We need the biaxial strain in the (001) plane that brings the volume per atom of Si2As3PO14 (P1) to 10.39 Å³, within 0.03 Å³. Runs are made with PET-OMAD-S in UPET 0.3.1. Results can be obtained only for -2, -1, 0, +1 and +2 %.

We begin at 0 % and get 10.52 Å³.

It is known that stretching a crystal usually gives it more volume. The value is too high, so −1 % is the next setting. It gives 10.38 Å³.

The result is close enough to 10.39 Å³. The search ends here, after two runs.